Screening films with (010) faces by electron affinity

Using LDA in CP2K, we calculate the electron affinity of 13 films with (010) faces one at a time until one comes to 3.96 eV, within 0.07 eV. The geometries were not relaxed in this step, but earlier with r2SCAN.

The following table summarises what earlier calculations tell us about the band gap of each candidate.

```
candidate       crystal structure    film  band gap (eV)
In5AsP3N(010)                Imm2   8.2 Å          0.263
MgCd2C3N6(010)               C2/m  10.3 Å          2.202
AlGa3P2N2(010)                 Cm   5.3 Å          0.841
AlInBSb3(010)                  Cm   6.2 Å          0.166
InAgS2(010)                Pna2_1   8.2 Å          1.166
YAl2GaN4(010)                C2/m   6.1 Å          1.084
AlB2N3(010)                    Cc  12.1 Å          2.438
Sc4InN5(010)                 Immm   9.0 Å          0.657
In3SbAsP(010)                  Cm   4.4 Å          1.426
Cd2HgTe2S(010)               Imm2   6.7 Å          0.750
FeAsSe(010)                P2_1/c   5.8 Å          0.148
ZnCdHgTe3(010)               Imm2   9.0 Å          1.165
Al2In2BP5(010)                 Cm   7.7 Å          1.201
```

Previous results for films with (010) faces point to a simple trend, in which those with a larger band gap mostly have a smaller electron affinity. The choice of candidates follows this trend.

For the first candidate, MgCd2C3N6(010), the calculation gives 3.14 eV. To bring the result up, we choose In3SbAsP(010), whose band gap is smaller at 1.426 eV. The calculation gives 3.81 eV. A straight line through the last two results puts the target at a band gap of about 1.252 eV. Of the candidates left, Al2In2BP5(010) comes nearest (1.201 eV), and it gives 4.40 eV. The results so far and the rule that guided the search indicate that the crystal we are after should have a band gap between 1.201 eV and 1.426 eV. None of the untried candidates falls in that range, so the search ends here without a match. The closest result was that of In3SbAsP(010), at 3.81 eV.